Here is the search for a maximum atomic spin moment of 2.75 μB, within 0.10 μB, among 12 films with (001) faces. Each candidate was calculated in turn with PBE in CP2K. For the geometries, I used structures relaxed with PBEsol. Earlier calculations already give the density of states near the Fermi level of every candidate, listed below.

| candidate | crystal structure | film | DOS within 0.2 eV of the Fermi level (states/eV per atom) |
|---|---|---|---|
| Mg5Mn2Zn3O10(001) | – | 11 Å, Mn at the surface | 0.043 |
| Fe3Ni2(001) | Immm | 6.6 Å | 0.947 |
| TiAlCo(001) | – | 8 Å, Ti at the surface | 0.933 |
| Cr3S4(001) | C2/m | 5.2 Å | 0.680 |
| FeB(001) | Pnma | 5.9 Å | 0.599 |
| Mn2AlInGe2(001) | – | 12 Å, In at the surface | 0.519 |
| Mn2AgPdAs2(001) | P-4m2 | 19.5 Å | 0.423 |
| Ni2Pt(001) | – | 10 Å, Pt at the surface | 2.425 |
| MnAlGe(001) | – | 12 Å, Al at the surface | 0.427 |
| Ni(001) | fcc | 5.2 Å | 1.554 |
| Ga2Fe5B3(001) | – | 7 Å, Ga at the surface | 0.615 |
| VO2(001) | P4_2/mnm | 4.2 Å | 0.299 |

The guide here was a trend from earlier results for films with (001) faces, in which a higher density of states near the Fermi level mostly comes with a smaller maximum atomic spin moment.

Ni2Pt(001) came first and gave 0.00 μB.

Too low, so I picked Fe3Ni2(001), whose density of states near the Fermi level of 0.947 states/eV per atom is lower. Its result was 2.75 μB.

That puts it within the tolerance, so I stopped the search with this crystal.